**Setting the biaxial strain in the (10-10) plane for a given volume per atom of SiSn7 (P3m1)**

Sought is the biaxial strain in the (10-10) plane at which SiSn7 (P3m1) has a volume per atom of 32.9 Å³ (within 0.1 Å³). Calculations with r2SCAN in the unnamed plane-wave code are used for this. The runs are restricted to -0.75, 0, +0.75 and +1.5 %.

A first run at +1.5 % gives 34.0 Å³.
Because stretching a crystal usually gives it more volume, a value that is too high indicates on which side the next setting should lie. The setting 0 % was taken and yielded 33.2 Å³.
The last two runs are joined by a straight line, which meets the target at about -0.56 %. The nearest setting, -0.75 %, gives 32.9 Å³.
The target of 32.9 Å³ is reached within the tolerance. No further settings were tried.